Finding a target transverse speed of sound among crystals that contain tantalum

Which of these 8 crystals that contain tantalum has a transverse speed of sound of 2.28 km/s, within 0.07 km/s? To find out, we calculate the transverse speed of sound candidate by candidate, with MACE-MPA-0 in MACE.

The following table gives the volume per atom for each candidate, as obtained in earlier calculations.

```
candidate          volume per atom (Å³)
LaScTa2Se8 (Cm)                    28.0
TaW5N6 (P3m1)                      11.9
Ta2Mo2CN (I-4m2)                   12.7
Ta2V2CN3 (C2/m)                     9.9
Ta3Nb2C5 (C2/m)                    11.3
ZrTaPb2O6 (Fm-3m)                  14.3
Hf2TaC2N (P-3m1)                   11.7
Ta4Co7Ge6 (Im-3m)                  13.5
```

For crystals that contain tantalum, earlier results suggest a simple trend: the volume per atom and the transverse speed of sound tend to move in opposite directions, so a larger volume per atom mostly means a lower transverse speed of sound. We let this trend guide the search. We begin with Ta3Nb2C5, which gives 4.18 km/s. We are above the target, and a crystal with a larger volume per atom comes next: LaScTa2Se8, at 28.0 Å³. Its result is 1.62 km/s. We are below the target, and a crystal with a smaller volume per atom comes next: Ta4Co7Ge6, at 13.5 Å³. Its result is 2.98 km/s. This is too high, so we turn to a crystal with a larger volume per atom: ZrTaPb2O6, whose volume per atom is 14.3 Å³. It gives 2.45 km/s. So the search ends without a match. Taking the results so far together with the rule that guided the search, the crystal we want should have a volume per atom between 14.3 Å³ and 28.0 Å³, yet none of the candidates we have not tried falls in that range. The closest we came was ZrTaPb2O6, at 2.45 km/s.